**Finding the share of Si replaced by Ge at which Si (diamond) reaches a target lattice parameter a**

Calculations with LDA in CP2K 2026.2 are used to find the share of Si replaced by Ge at which the lattice parameter a of Si (diamond) equals 3.933 Å to within 0.008 Å. Within this work, runs are possible at 0, 25, 50, 75 and 100 % and at no other settings.

Starting at 25 %, the calculation gives 3.845 Å.

Since the value is too low and one run alone cannot show the direction, a second run follows at 50 %, giving 3.878 Å.

A straight line through the last two runs reaches the target at about 92 %. The nearest available setting is 100 %, and it gives 3.957 Å.

The last two runs, joined by a straight line, place the target at about 85 %. At 75 %, the nearest setting to that, the result is 3.916 Å.

Between the neighbouring settings 75 % and 100 %, the results bracket the target of 3.933 Å without either falling inside the tolerance. The search therefore finds no suitable setting. Closest is 75 %, which gives 3.916 Å, and a straight line between the two results meets the target at about 85 %.